Calculations with PBE in VASP 6.6.1 are carried out at several values of the pressure until the volume per atom of AlGaIn2S6 (P-6m2) lies within 0.03 Å³ of 21.30 Å³. Results can be obtained at 0, 0.5, 1 and 2 GPa and at no other setting.

At 0 GPa, the starting point, the result is 21.45 Å³.

The value so far is too high. Since pressure lowers the volume per atom, the next setting is 0.5 GPa, which gives 21.30 Å³.

The result meets the target within the tolerance, and the search stops here, after two runs.